Setting the minimum direct gap of Li2NbBiO6 (Amm2) by varying the strain along [010] under uniaxial stress

For Li2NbBiO6 (Amm2), the strain along [010] under uniaxial stress giving a minimum direct gap of 2.11 eV (within 0.01 eV) is determined by a series of B3LYP runs in VASP 6.6.1. Structures relaxed previously with PBE were used for these calculations. Calculations are available for -3, -1.5, 0, +1.5 and +3 % only.

Starting at +3 %, a value of 2.24 eV is obtained. A value that is too high was obtained in the first run, which used the extreme setting. Only one side is therefore left, and +1.5 % is run next, giving 2.20 eV.

A linear estimate from the last two runs places the target at about -1.9 %, so the nearest available setting, -1.5 %, is used. It gives 2.13 eV. The target is estimated at about -2.4 % by a straight line through the last two points. A run at -3 %, the nearest available setting, gives 2.11 eV. This result lies within the tolerance, so no further runs are made.